# Finding the biaxial strain in the (001) plane that gives ZrTi3Si3Ge (Pm) a target volume per atom

Using VASP 6.6.1 at the PBEsol level, we search for the biaxial strain in the (001) plane that brings the volume per atom of ZrTi3Si3Ge (Pm) to 15.543 Å³ within 0.030 Å³. Runs are available at 0, +1.2, +2.4 and +3.6 % and at no intermediate values.

Initially, at +3.6 %, the value is 16.178 Å³. The value so far is too high. Since stretching a crystal usually gives it more volume, the next run uses +1.2 % and gives 15.730 Å³.

Following a straight line through the latest pair of runs points to roughly +0.2 %. The calculation at 0 % returns 15.526 Å³. This value is within the tolerance, and the search stops here after three runs.

The complete sequence of calculations is summarized in the following table, in order of execution.

```
strain (%)  volume per atom (Å³)
3.6                       16.178
1.2                       15.730
0                         15.526
```